Which of the crystals of three elements has the wanted mean nearest-neighbour distance

This search covers 10 crystals of three elements. The target is a mean nearest-neighbour distance of 2.5439 Å, within 0.0300 Å, and each candidate gets its own SevenNet-l3i5 run in SevenNet.

Each candidate's mean atomic mass is given here:

| candidate | structure | mean atomic mass (u) |
|---|---|---|
| MnSeO4 | Cmcm | 33.0 |
| MgZn3O4 | P3m1 | 35.6 |
| AlInS3 | R32 | 47.6 |
| ZrHf3Se8 | P-42m | 104.9 |
| Ta2ZnO6 | P4_2/mnm | 58.1 |
| AlInP2 | Pmc2_1 | 50.9 |
| SnSeO5 | Pnma | 39.7 |
| TiGa3O6 | R3 | 35.3 |
| KTaF6 | P4_2/mcm | 41.8 |
| InAgO | P4/mmm | 79.6 |

For crystals of three elements, those with a higher mean atomic mass mostly have a larger mean nearest-neighbour distance. We use this to choose the next candidate.

The first candidate is MgZn3O4. Its mean nearest-neighbour distance comes out as 1.9998 Å. That falls short. A higher mean atomic mass should help, so we take InAgO with 79.6 u. It yields 2.3279 Å. This is too low, so we pick a crystal with a higher mean atomic mass: ZrHf3Se8, at 104.9 u. It gives 2.6903 Å. The search ends without a match. The results so far and the search rule point to a mean atomic mass between 79.6 u and 104.9 u. No untried candidate lies in that range. The closest result was for ZrHf3Se8, at 2.6903 Å.